### Screening crystals that contain tin for a target maximum atomic spin moment

Which of 12 crystals that contain tin has a maximum atomic spin moment of 2.38 μB, within 0.20 μB? Candidates are calculated one at a time with PBEsol in CP2K.

Each candidate's volume per atom, as obtained in earlier calculations, is given here.

| candidate | volume per atom (Å³) |
|---|---|
| MnCu2SnSe4 (Amm2) | 23.7 |
| CdCuSn2O6 (R3) | 12.4 |
| CoSn (CsCl type) | 15.9 |
| Co2AuSn (P4/mmm) | 14.4 |
| Li2CoSnS4 (I-42m) | 20.6 |
| HfVSn2O8 (Immm) | 11.9 |
| CoAg2SnS4 (I-42m) | 22.0 |
| MnCu2SnSe4 (I-42m) | 23.6 |
| VSnO4 (Cmmm) | 11.2 |
| CoAu3Sn4 (P2/m) | 21.5 |
| Fe3W3Sn2 (P-6m2) | 15.9 |
| Li2MnSnS4 (Pc) | 21.9 |

For crystals that contain tin, the maximum atomic spin moment is mostly larger where the volume per atom is larger, according to earlier results. The next candidate is chosen on this basis.

The search starts with Co2AuSn, whose maximum atomic spin moment comes out as 0.78 μB. The result lies below the target, so the search moves to a larger volume per atom. Li2CoSnS4, at 20.6 Å³, gives 2.31 μB. The search stops here, since this crystal matches 2.38 μB.